## Screening crystals of three elements for a target phonon-limited resistivity at 300 K

Worked exercise: from a list of 11 crystals of three elements, identify one with a phonon-limited resistivity at 300 K of 18.3 μΩ cm, give or take 0.9 μΩ cm. The calculations use r2SCAN in the unnamed code and are done one by one.

Earlier calculations have provided the Fermi velocity for every candidate. These are collected in the following table.

```
candidate  structure  mean Fermi velocity (×10⁵ m/s)
Al2CuIr      Heusler                           8.508
ZrVC2          P-6m2                           4.151
NbPtRh2       P4/mmm                           3.832
ZrNbSi          P3m1                           4.702
TaWN2           Imm2                           5.536
NbGaCo2       P4/mmm                           4.275
HfNbC2        P4/mmm                           7.516
Sc2PSe          R-3m                           5.609
ZrVSi2        P4/mmm                           3.181
MgScZn2      Heusler                           7.674
Hf2AlC          R-3m                           6.052
```

Previous results for crystals of three elements suggest that a higher Fermi velocity generally accompanies a lower phonon-limited resistivity at 300 K. The choice of candidate is guided by this.

Take ZrVC2 first. Its calculated phonon-limited resistivity at 300 K is 34.6 μΩ cm. Too high, so a higher Fermi velocity is wanted. We take TaWN2 (5.536 ×10⁵ m/s), which yields 25.7 μΩ cm. A linear estimate from the last two results points to a Fermi velocity of roughly 6.688 ×10⁵ m/s. Among those not yet tried, Hf2AlC lies nearest with 6.052 ×10⁵ m/s, and we obtain 17.3 μΩ cm. Drawing a straight line through the two most recent results, we expect the target near a Fermi velocity of 5.991 ×10⁵ m/s. The closest remaining candidate is Sc2PSe, at 5.609 ×10⁵ m/s, which yields 17.9 μΩ cm. So this is the crystal we were seeking, and no further candidates need be examined.